Among 11 crystals that contain silver, we look for a volume per atom of 23.361 Å³, give or take 0.400 Å³. The candidates are calculated one after another using MACE-MPA-0 in MACE. Below, each candidate is listed with its mean atomic mass, which we already know.

<table>
<tr><th>candidate</th><th>mean atomic mass (u)</th></tr>
<tr><td>TmYAg2 (Heusler)</td><td>118.4</td></tr>
<tr><td>AlCuAgPt (Pmmm)</td><td>98.4</td></tr>
<tr><td>Li2AgAs (Cmcm)</td><td>49.2</td></tr>
<tr><td>CoAgO2 (P6_3/mmc)</td><td>49.7</td></tr>
<tr><td>TiAlAg (I4mm)</td><td>60.9</td></tr>
<tr><td>CuAg2Bi (P3m1)</td><td>122.1</td></tr>
<tr><td>CdAg (CsCl type)</td><td>110.1</td></tr>
<tr><td>KTa2AgO6 (P4/mmm)</td><td>60.5</td></tr>
<tr><td>LaAgSb2 (P4/nmm)</td><td>122.6</td></tr>
<tr><td>AgPt (Pm)</td><td>151.5</td></tr>
<tr><td>InAgS2 (R-3m)</td><td>71.7</td></tr>
</table>

For crystals that contain silver, earlier results suggest a simple guide: a higher mean atomic mass usually comes with a larger volume per atom.

The search begins with TmYAg2, which gives 23.803 Å³. Since the result is above the target, we pick a crystal with a lower mean atomic mass, namely AlCuAgPt (98.4 u). It gives 14.625 Å³. With the result below the target, the next choice is CdAg, which has a higher mean atomic mass of 110.1 u. Its result is 19.385 Å³. This search ends without a hit. The guiding rule, together with the three runs made, suggests a mean atomic mass somewhere from 110.1 u to 118.4 u, yet every candidate left to try sits outside that range. The nearest value came from TmYAg2, at 23.803 Å³.